Goal: find the pressure at which the volume per atom of Pt3Te4 (R-3m) reaches 22.81 Å³, within 0.03 Å³. Calculated with PBEsol in VASP. The available settings are 0, 0.5, 1 and 2 GPa. Nothing in between can be run.

At 0 GPa the value is 23.14 Å³. The result is too high. From physics, pressure lowers the volume per atom. So the search goes to 1 GPa. It gives 22.80 Å³. The result is within the tolerance. The search is finished after two runs.